# Finding a target shear modulus in crystals that contain manganese

The task is to find, among 12 crystals that contain manganese, a crystal with a shear modulus of 55.54 GPa, give or take 3.00 GPa. We compute the candidates one by one with SevenNet-0 in SevenNet.

The table lists the volume per atom of each candidate from earlier calculations.

```
candidate            volume per atom (Å³)
MnFeCo2 (P4mm)                       10.4
Mn4Co8PbSb3 (Pm-3m)                  13.7
MnFe2Ni (Pmmm)                       11.8
MnCoB (Cm)                            8.9
MnCo2Ni (P3m1)                       10.6
Ti3Mn4Mo (Fmmm)                      13.3
Mn3ZnGe2 (P6/mmm)                    14.9
TiMnO3 (R-3)                         11.2
MnPbSe2 (I4_1/amd)                   24.7
ZrMnO3 (R3c)                         12.7
MgMnS2 (R3m)                         22.6
MnPd3 (Cu3Au type)                   15.2
```

Earlier results show a trend for crystals that contain manganese. A larger volume per atom usually comes with a lower shear modulus. We choose candidates with this in mind.

The search begins with MnCoB. The result is 86.43 GPa. The value is above the target. We move to a larger volume per atom and try Mn3ZnGe2 (14.9 Å³), which gives 33.25 GPa. A line through the last two points suggests a volume per atom of roughly 12.4 Å³. Among those left, ZrMnO3 is closest at 12.7 Å³ and gives 56.58 GPa. That is the crystal we were after. The search ends.